Which strain along [100] under uniaxial stress brings the density of CsLaNb2O7 (P4/mmm) to 5.285 g/cm³, within 0.006 g/cm³? Calculations with PBE in VASP can answer this. Runs are possible at -2, -1, 0, +1 and +2 % and at no other settings.

At 0 %, the calculation gives 5.339 g/cm³. Because stretching a crystal usually lowers its density, and the current value is too high, the appropriate next step is +2 %. The run there gives 5.282 g/cm³. This lies within the tolerance, so the search ends here. Exactly 5.285 g/cm³ would be expected at about +1.89 %, by interpolation between the runs.